### Finding a crystal with a given quasiparticle mass enhancement among crystals that contain lithium

Target: a quasiparticle mass enhancement of 1.012, within 0.010, from a pool of 11 crystals that contain lithium. Each run covers one candidate, using PBEsol+DMFT in w2dynamics. Before these calculations, the crystal structures were relaxed with r2SCAN. The DMFT results are for the paramagnetic state at 600 K. From earlier calculations, the maximum lasting d-shell moment of every candidate is already known:

| candidate | structure | max. lasting moment of a d shell (μB) |
|---|---|---|
| Li2GaRh | F-43m | 0.010 |
| Ba2LiRuO6 | Fm-3m | 0.433 |
| LiCo2Si | Heusler | 0.095 |
| Li2AlRh | F-43m | 0.042 |
| LiCoIrSi | F-43m | 0.112 |
| LiNi2Ge | Heusler | 0.091 |
| Sr2LiRuO6 | I4/m | 0.466 |
| LiPd2Sn | Heusler | 0.004 |
| Ca2LiRuO6 | I4/m | 0.515 |
| LiCo2Ge | Heusler | 0.144 |
| Li4AlGaRh2 | P-4m2 | 0.032 |

The choice is guided by earlier results for crystals that contain lithium: where the maximum lasting d-shell moment is larger, the quasiparticle mass enhancement is mostly larger as well.

A first run on LiNi2Ge yields 1.340. The value lies above the target. Next is LiPd2Sn, whose maximum lasting d-shell moment of 0.004 μB is smaller, and it gives 1.014. That matches the target of 1.012, and the search among crystals stops here.